Using r2SCAN in the unnamed plane-wave code, we calculate the formation energy of 13 crystals that contain sodium one at a time until we find one at −0.84 eV/atom, within 0.10 eV/atom.

The table below lists the volume per atom of each candidate, taken from earlier calculations.

```
candidate    structure  volume per atom (Å³)
NaS              P-62m                 22.29
NaLiAl2Se4      C222_1                 25.55
KNaLi6Pb2O8         P1                 11.94
NaMgAlO3          C2/c                 11.32
NaScInHg        P4/nmm                 22.51
NaSbSe2           Pmmn                 25.59
Na3ScAs2          Cmmm                 29.79
Na2F         CdI2 type                 19.31
NaLaZr2O6         Cmmm                 13.63
NaLi3Nb4O12         C2                 12.11
NaLuTi2O6         Amm2                 11.47
NaFeBr4         P4/mmm                 34.89
NaBiS2            R-3m                 23.90
```

A useful guide comes from earlier results for crystals that contain sodium: where the volume per atom is larger, the formation energy is mostly higher as well.

For the first candidate, NaLaZr2O6, the result is −3.42 eV/atom. Too low. We therefore moved to a larger volume per atom and took NaFeBr4, with 34.89 Å³. It yields −0.94 eV/atom. That matches the target of −0.84 eV/atom within the tolerance, and the search ends after two runs.